## A target effective electron mass among crystals that contain oxygen

Out of 13 crystals that contain oxygen, one with an effective electron mass of 0.626 mₑ is sought, within 0.060 mₑ. Each candidate is calculated in turn with PBE in CP2K. Before these calculations, the structures had been relaxed with PBEsol.

Previous calculations provide the minimum direct gap for all candidates:

| candidate | structure | minimum direct gap (eV) |
|---|---|---|
| Ba4As2O | I4/mmm | 0.674 |
| Zr2HfSn3O9 | Cmmm | 1.867 |
| SrTiO3 | P6_3/mmc | 1.811 |
| TaPb2BiO6 | Pmm2 | 1.619 |
| BaSrCdO3 | Imm2 | 0.915 |
| MgZn3O4 | Amm2 | 1.298 |
| LuNbO4 | P2_1 | 2.758 |
| Nb2PbO6 | R3 | 2.703 |
| BaCaHf2O6 | Pmm2 | 3.849 |
| ScAl2GaO6 | I-42m | 2.298 |
| KLiTa2O6 | Pmm2 | 2.313 |
| Hf3SiO8 | I-42m | 4.938 |
| NaSr2BrO6 | Fm-3m | 0.858 |

For crystals that contain oxygen, earlier results show that the effective electron mass is mostly larger where the minimum direct gap is larger. This helps in choosing which candidate to try. LuNbO4 is calculated first. The result is 1.678 mₑ. Too high. The search moves to a smaller minimum direct gap and takes TaPb2BiO6 (1.619 eV). Its result is 0.540 mₑ. A straight line through the last two results puts the target at a minimum direct gap of about 1.705 eV. Of the remaining candidates, SrTiO3 comes nearest, with 1.811 eV, and gives 0.626 mₑ. This is the crystal the search was aiming for.